## Identification of a crystal with a specified minimum direct gap among crystals that contain lead

A crystal with a minimum direct gap of 2.5 eV, within a tolerance of 0.1 eV, is sought among 11 crystals that contain lead. Calculations are performed one crystal at a time, with PBEsol in VASP. The table below lists the volume per atom of the candidates, as determined in earlier calculations.

| candidate | structure | volume per atom (Å³) |
|---|---|---|
| GePbTeS | R3m | 25.99 |
| Si2GePbO8 | C2 | 15.17 |
| SrZrHfPbO6 | F-43m | 13.99 |
| TaPb2BiO6 | Fm-3m | 15.36 |
| Sr2ZrTi2SnPb2O12 | I4mm | 13.00 |
| Cs2Pb2BrCl5 | I4/mmm | 36.24 |
| Si5PbC6 | P31m | 11.37 |
| Sr2HfPbO6 | P4/m | 14.06 |
| Hg2Pb4SeS5 | P3m1 | 31.54 |
| Pb5TeS4 | I-4m2 | 36.94 |
| CdPbSe2 | P3m1 | 32.83 |

For crystals that contain lead, earlier results indicate that the minimum direct gap is mostly smaller where the volume per atom is larger. The candidates are chosen on this basis. Sr2ZrTi2SnPb2O12 was calculated first and yielded 1.8 eV. Being below the target, the result points to a smaller volume per atom. For Si5PbC6 (volume per atom 11.37 Å³), the calculation gave 2.5 eV. The result lies within the tolerance, and the crystal is taken as the one that was looked for.